Determination of the strain along [111] under uniaxial stress at which WO3 (ReO3 type) attains a specified density

Calculations with PBEsol in VASP 6.6.1 are carried out at several values of the strain along [111] under uniaxial stress until the density of WO3 (ReO3 type) lies within 0.004 g/cm³ of 6.948 g/cm³. The settings open to calculation are restricted to -2.4, -1.2, 0, +1.2 and +2.4 %.

At 0 %, the starting point, the result is 6.971 g/cm³. The search has so far produced a value that is too high. Because stretching a crystal usually lowers its density, it proceeds to +2.4 %, where the result is 6.929 g/cm³. Linear estimation from the last two runs suggests +1.3 %. Taking the nearest available setting, +1.2 %, one obtains 6.950 g/cm³. This falls within the tolerance of the target, so the search ends.